Question: at what biaxial strain in the (11-20) plane does the mean nearest-neighbour distance of Cu5AuI6 (P3m1) reach 2.5851 Å, within 0.0020 Å? I answered this with PBEsol calculations in GPAW. There are no runs outside -2, -1, 0, +1 and +2 %, so intermediate settings cannot be checked.

At 0 % the result is 2.5939 Å. Current result: too high. Stretching a crystal usually moves its atoms apart, so the correction points one way, and -1 % is the next run. It gives 2.5859 Å. That is close enough to 2.5851 Å to be within the tolerance, so no further runs are needed.